Choosing the share of Te replaced by Se for a desired formation energy in Cd4HgTe5 (Imm2)

This section determines the share of Te replaced by Se for which Cd4HgTe5 (Imm2) attains a formation energy of −0.42 eV/atom, to within 0.01 eV/atom, using PET-OMat-S+D3(BJ) calculations in UPET. The calculations are possible at the settings 0, 40, 60, 80 and 100 % and at no others.

As a starting point, a run at 60 % yields −0.39 eV/atom. This is too high, and a single run does not show which way the setting should move, so a second run is made at 80 %. It gives −0.42 eV/atom. This is close enough to the target to end the search, which took two runs in total.